Using the unnamed code with PBEsol, I looked for the pressure at which the basal-plane Drude plasma energy of Sn (I4_1/amd) came to 9.633 eV, allowing a deviation of 0.020 eV. I was limited to runs at 0, 2, 4, 6 and 8 GPa, so no intermediate settings were tried.

The starting point was 0 GPa, and the run there gave 9.484 eV. The result from the first run, made at an end setting, was too low. Because no setting existed past that end, the search could only continue in one direction, and 2 GPa gave 9.630 eV. With that run inside the tolerance, the search was complete after two runs.